# A target density among crystals that contain niobium

The task is to find, among 12 crystals that contain niobium, one whose density is 8.53 g/cm³, within 0.10 g/cm³. Candidates are calculated one after another with MACE-MPA-0 in MACE 0.3.16.

Below, each candidate appears with its mean atomic mass, which is already known.

| candidate | structure | mean atomic mass (u) |
|---|---|---|
| NbAlMo | P3m1 | 72 |
| ZrHfNb2O8 | C2/m | 49 |
| TaNbV2C4 | P4/mmm | 53 |
| ZrNb3C4 | Cmmm | 52 |
| Ta3Nb2N5 | Cm | 80 |
| TaNbSiC | R3m | 78 |
| NbRu3O8 | R-3 | 44 |
| Nb2MoCN2 | P-6m2 | 54 |
| TaNb2AsP2 | Cm | 84 |
| Nb2CN | P-3m1 | 53 |
| SrTiNbSnO6 | F-43m | 44 |
| TiTaNbAl9 | Fmm2 | 47 |

Earlier results for crystals that contain niobium show that those with a higher mean atomic mass mostly have a higher density. We use this to guide the choice.

Candidate one: NbRu3O8. Result: 7.01 g/cm³. Because the result is too low, Nb2MoCN2 is calculated next. Its mean atomic mass of 54 u is higher, and it yields 8.20 g/cm³. The result is below the target, which points to a crystal with a higher mean atomic mass. For NbAlMo, with a mean atomic mass of 72 u, the value obtained is 7.33 g/cm³. This step, to NbAlMo, went against the expected trend and away from the target. So the mean atomic mass is only part of the picture, and the search continues. Because the result is too low, TaNb2AsP2 is calculated next. Its mean atomic mass of 84 u is higher, and it yields 8.62 g/cm³. That matches the target within the tolerance. This crystal is the one we were looking for.